In-plane stress of Sn (I4_1/amd) as a function of biaxial strain in the (001) plane

We asked at which biaxial strain in the (001) plane the in-plane stress of Sn (I4_1/amd) reaches 1.39 GPa, to within 0.30 GPa, and answered this with PBE calculations in VASP. The setting can take only the values -3, -1.5, +1.5 and +3 %, and no other values were available for the calculations.

The first run, at -3 %, gives -3.66 GPa. At this point the value is too low. It is known that more stretching needs more tensile stress. Following this, we chose +1.5 %, which gives 1.25 GPa. This is within the tolerance, so the search is complete.